For Li2ZrN2 (P-3m1), we search for the biaxial strain in the (0001) plane that brings the minimum direct gap to 3.501 eV. A result within 0.010 eV counts as a match. The method is G0W0@PBEsol, and the program is VASP 6.6.1. The relaxation of the structures was done beforehand, with PBEsol. Only the following settings are possible for the runs: -1.6, -0.8, 0, +0.8 and +1.6 %.

The first result, at 0 %, is 3.356 eV.

The value is too low. With only one run, we do not know which direction helps. We try +1.6 % next and get 3.494 eV.

This is within the tolerance of the target, so the search ends.